Which of these 13 crystals that contain lead has a minimum direct gap of 1.574 eV, within 0.100 eV? To find out, I calculate the minimum direct gap for one candidate at a time with HSE06 in VASP 6.6.1. The structures used here come from an earlier relaxation with r2SCAN, not with the method used for these values. Below, each candidate is listed with its mean atomic mass, which was known beforehand.

```
candidate              mean atomic mass (u)
PbHBrO (Pnma)                          76.0
NbRhPb (half-Heusler)                 134.3
BaTi2PbO6 (P4/mmm)                     53.6
ZrSnPb2O6 (P4/mmm)                     72.0
TiSnPb2O6 (R3m)                        67.7
Ba2ZrPbO6 (P4/mmm)                     66.9
Cd2Pb2TeS3 (R3m)                      107.9
CaSn2PbO6 (Fm-3m)                      58.1
Sn3PbTe4 (Pm-3m)                      134.2
SrPbPBr (Pmm2)                        101.4
Hf3PbO8 (Immm)                         72.6
BaSn2PbO6 (Pmm2)                       67.8
ZrTiPb2O6 (Amm2)                       64.9
```

What helps here is that, for crystals that contain lead, earlier results show a higher mean atomic mass mostly going with a smaller minimum direct gap. I picked candidates on that basis.

I started with BaSn2PbO6, which gave 3.304 eV.

The result lies above the target. The next candidate was Cd2Pb2TeS3, with a higher mean atomic mass of 107.9 u, and it gave 1.521 eV.

Since that is close enough to 1.574 eV, this crystal is the one the search was meant to find, and the search ends after two runs.